Among 16 crystals of space group P3m1, a crystal with a band gap of 0.64 eV, within 0.08 eV, was sought by calculating the band gap of one candidate after another with PW91 in GPAW.

The candidates and their mean nearest-neighbour distance, as known from earlier calculations, are set out below.

<table>
<tr><th>candidate</th><th>mean nearest-neighbour distance (Å)</th></tr>
<tr><td>Cd2SeS</td><td>2.59</td></tr>
<tr><td>Ge3Sn</td><td>2.56</td></tr>
<tr><td>In2AsP</td><td>2.60</td></tr>
<tr><td>AlGa2N3</td><td>1.94</td></tr>
<tr><td>YScO3</td><td>2.16</td></tr>
<tr><td>InAgAuSb</td><td>2.85</td></tr>
<tr><td>NbWMo</td><td>2.77</td></tr>
<tr><td>AlBPN</td><td>1.78</td></tr>
<tr><td>ZnCd2SeS2</td><td>2.50</td></tr>
<tr><td>Hg4TeSeS2</td><td>2.65</td></tr>
<tr><td>YAl3Ga2N6</td><td>1.95</td></tr>
<tr><td>Zn4TeSeS2</td><td>2.41</td></tr>
<tr><td>ScAlGaN3</td><td>2.13</td></tr>
<tr><td>ZnHg2SeS2</td><td>2.52</td></tr>
<tr><td>Al2GaInP4</td><td>2.41</td></tr>
<tr><td>Cd4TeSeS2</td><td>2.61</td></tr>
</table>

The choice was guided by earlier results for crystals of space group P3m1, in which a larger mean nearest-neighbour distance usually accompanied a smaller band gap.

A calculation for NbWMo, the first candidate, yields 0.00 eV. Since the value falls short of the target, the next candidate is Cd2SeS, whose mean nearest-neighbour distance is smaller at 2.59 Å. Its result is 0.65 eV. This crystal is therefore the one that was sought, and the search ended there.